From a set of 9 crystals that contain aluminium, a crystal with a minimum direct gap of 2.43 eV is sought, with a tolerance of 0.10 eV. The minimum direct gap is computed for one candidate at a time using LDA in SIESTA 5.4.2. The atomic positions and cell parameters were fixed at the result of a preceding relaxation with PBEsol.

Each candidate is listed below together with its mean atomic mass, which is already known.

\begin{tabular}{lrr}
\hline
candidate & structure & mean atomic mass (u) \\
\hline
ScAlN2 & Pna2\_1 & 25 \\
ScAl5N6 & P3m1 & 22 \\
Al4C3 & R-3m & 21 \\
AlInO3 & P6\_3/mmc & 38 \\
Al2GaIn2As5 & Cm & 73 \\
AlBN2 & P-4m2 & 16 \\
Al3BSb4 & P-4m2 & 72 \\
AlGaIn2O6 & P-6m2 & 42 \\
Sr2NbAlO6 & P4/mmm & 39 \\
\hline
\end{tabular}

In earlier results for crystals that contain aluminium, those with a higher mean atomic mass have mostly shown a smaller minimum direct gap. The search makes use of this relation when selecting candidates.

Starting with Al3BSb4, the result obtained is 0.26 eV. Being below the target, this result points to a crystal with a lower mean atomic mass. ScAlN2, whose mean atomic mass is 25 u, gives 2.50 eV. The value agrees with the target of 2.43 eV within the tolerance, so this crystal is the one being looked for.